**Finding the strain along [001] under uniaxial stress that gives BaSrTi2O6 (Pmm2) a chosen minimum direct gap**

At which strain along [001] under uniaxial stress does the minimum direct gap of BaSrTi2O6 (Pmm2) reach 2.259 eV, to within 0.010 eV? Calculations with LDA in VASP are used to find out. Before these calculations, the structures were relaxed with r2SCAN. The choice of settings is limited to 0, +0.8, +1.6 and +2.4 %, and no further values can be calculated.

At 0 %, the starting point, the result is 2.016 eV.

With the first run already at an end of the range and its value too low, there was just one direction left to go. Moving that way to +1.6 % gave 2.175 eV.

The last two points, joined by a straight line, reach the target at about +2.45 %. The closest available setting, +2.4 %, gives 2.260 eV.

Since this is close enough to 2.259 eV, the search ends at this point.